Goal: find, among 12 crystals that contain zirconium, one with a volume per atom of 13.18 Å³ (±0.50 Å³). Each candidate is calculated in turn with PBE in VASP 6.6.1. The mean atomic mass is already known for each candidate:

```
candidate          mean atomic mass (u)
Na3ZrHf (Pm-3m)                    67.7
ZrSi3O8 (P-42m)                    25.3
ZrTiSi4 (Amm2)                     41.9
Zr3GeTe4 (P-3m1)                  107.1
ZrS2 (Imma)                        51.8
Ba2ZrO3 (P6/mmm)                   69.0
ZrSi7 (P6/mmm)                     36.0
ZrGa2Se2 (P6/mmm)                  77.7
ZrTa2N4 (Pmma)                     72.7
Zr3S2 (Cmc2_1)                     67.6
Mg2ZrH6 (Fm-3m)                    16.2
Na2ZrO2 (P-3m1)                    33.8
```

For crystals that contain zirconium, previous calculations show mean atomic mass and volume per atom mostly rising together: a higher mean atomic mass, a larger volume per atom. The choice follows from that.

First up: ZrS2, giving 21.18 Å³.

Too high. A lower mean atomic mass should help, so ZrSi3O8 (25.3 u) comes next and yields 12.86 Å³.

It matches 13.18 Å³, which ends the search after two runs.